We searched for the share of In replaced by Al at which ScInN2 (C2/m) had a formation energy of −1.0287 eV/atom, allowing a deviation of 0.0400 eV/atom. All runs used MACE-MPA-0 in MACE 0.3.16. We restricted ourselves to 0, 33.3, 66.7 and 100 %, because no calculations could be carried out at any other setting.

We started at 100 % and got −1.5323 eV/atom. We had started at one end of the range, and the result there was already too low. Because no setting lay further out on that side, the search could only continue in the other direction. The next run used 33.3 % and returned −1.0411 eV/atom. This was within the tolerance, so the search stopped here.